This search aims to identify, among 10 crystals of space group C2, one whose density equals 3.6 g/cm³ within 0.2 g/cm³. The density of each candidate is computed individually with MACE-MPA-0 in MACE 0.3.16. The table below gives the known mean atomic mass of every candidate.

| candidate | mean atomic mass (u) |
|---|---|
| Cu4SiCO6 | 33 |
| MgV2ZnF10 | 27 |
| TiSi2CO8 | 20 |
| Li3Cu5O4 | 34 |
| GaAuGeTe2Se2 | 107 |
| Ta2NbSi3Ge3 | 84 |
| Ta3SiGe5 | 104 |
| Cu5Ag3O4 | 59 |
| Ti2Si3Ge | 42 |
| Ge6Te3Se2S | 84 |

In earlier results for crystals of space group C2, the densities and mean atomic masses mostly rise together: a higher mean atomic mass goes with a higher density. The search draws on this.

The search starts with Li3Cu5O4, for which the calculation gives 4.3 g/cm³. Since the value exceeds the target, the next candidate should have a lower mean atomic mass. The calculation for TiSi2CO8, whose mean atomic mass is 20 u, gives 2.6 g/cm³. The straight line defined by the two most recent results reaches the target at a mean atomic mass near 28 u. Accordingly, MgV2ZnF10 is calculated next, its mean atomic mass of 27 u being the closest among those left. The result is 3.5 g/cm³. The result matches the target of 3.6 g/cm³ within the tolerance, so this crystal is the one sought, found after three runs.